### Search among crystals that contain magnesium for a given maximum zone-centre phonon frequency without LO shift

Which of 12 crystals that contain magnesium has a maximum zone-centre phonon frequency without LO shift of 376.4 cm⁻¹, within 20.0 cm⁻¹? Runs with PBE in the unnamed code test one candidate at a time. The table gives the known mean atomic mass of each candidate.

| candidate | structure | mean atomic mass (u) |
|---|---|---|
| Mg3InB | Pm-3m | 39.71 |
| Sr3MgNb2O9 | P-3m1 | 41.13 |
| MgS | wurtzite | 28.18 |
| MgAuP | P-62m | 84.08 |
| MgSnPb4Te6 | P-3m1 | 144.78 |
| Li2MgSiS4 | Pmn2_1 | 24.31 |
| K2MgFeF6 | C2/m | 27.23 |
| MgZn4S5 | R3m | 44.61 |
| MgSnB2O6 | R-3 | 26.06 |
| Mg2ZnCdS4 | Pm | 44.33 |
| SrMgF4 | Cmc2_1 | 31.32 |
| MgZn | Pmma | 44.84 |

Guide for the search: in earlier results for crystals that contain magnesium, the maximum zone-centre phonon frequency without LO shift is mostly lower where the mean atomic mass is higher.

K2MgFeF6 is calculated first. The maximum zone-centre phonon frequency without LO shift is 430.1 cm⁻¹. Too high. So the next candidate has a higher mean atomic mass. This is SrMgF4, at 31.32 u. Result: 479.5 cm⁻¹. This step went away from the target, although the rule of thumb said otherwise. So the mean atomic mass does not explain everything. SrMgF4 is set aside, and the search continues. A higher mean atomic mass should lower the result, so we calculate MgZn4S5, with 44.61 u, and find 381.3 cm⁻¹. This crystal is the one sought. The search ends.